## Selecting crystals that contain lithium by band gap

Target: a band gap of 1.625 eV (within 0.200 eV) among 12 crystals that contain lithium. Candidates are calculated one at a time with SCAN using GPAW. The table lists the formation energy of every candidate, taken from earlier calculations.

```
candidate	structure	formation energy (eV/atom)
Li3As	P6_3/mmc	-0.7981
Li3Sb	P6_3/mmc	-0.6898
LiCl	rock salt	-2.0998
CaLiH3	cubic perovskite	-0.5626
LiI	rock salt	-1.4931
Li3Bi	P6_3/mmc	-0.5817
LiGaS2	R-3m	-1.0440
LiMgSn	half-Heusler	-0.1239
LiCl	CsCl type	-1.8032
BaLiH3	cubic perovskite	-0.6243
LiInGe	half-Heusler	-0.3119
LiTlGe	half-Heusler	-0.1650
```

Within crystals that contain lithium, earlier data link a higher formation energy with a smaller band gap in most cases. This guides the choice, and the rule is not applied beyond crystals that contain lithium.

A first calculation for BaLiH3 yields 2.768 eV.

The next candidate, LiInGe, has a higher formation energy of −0.3119 eV/atom and gives 0.000 eV.

The last two results, joined by a straight line, point to a formation energy of about −0.4953 eV/atom. Of the remaining crystals, CaLiH3 (−0.5626 eV/atom) is nearest, with 1.782 eV.

This matches the target of 1.625 eV within the tolerance, so the crystal is the one looked for.